Finding which of the 10 sheets that contain tellurium has an electron affinity of 3.92 eV, within 0.02 eV, meant calculating the candidates one after the other, which I did with PBE+D3 in VASP 6.6.1. The geometries come from an earlier relaxation with PBE+D3(BJ), not from these calculations.

The following table gives the band gap of all the candidates, as found in earlier calculations.

| candidate | form | band gap (eV) |
|---|---|---|
| BiSb3Te4Se2 | 2 layers | 0.40 |
| Bi2Te3 | 3 layers | 0.46 |
| InTe | turned 180°, Te over Te | 1.26 |
| BiSbTe2Se | 3 layers | 0.31 |
| GaTe | single layer | 1.52 |
| Bi4Te3S3 | single layer | 0.49 |
| BiSbTe3 | 2 layers | 0.46 |
| Sb2Te3 | 2 layers | 0.40 |
| Bi2Te2Se | single layer | 0.91 |
| Bi3SbTe6 | single layer | 0.94 |

Since earlier results for sheets that contain tellurium show that a larger band gap mostly comes with a smaller electron affinity, I let this guide the choice. The first candidate was GaTe, with an electron affinity of 3.80 eV. Since the result was below the target, I moved to InTe, with a smaller band gap of 1.26 eV, and got 3.93 eV. This is therefore the crystal the search was meant to find, reached after two runs.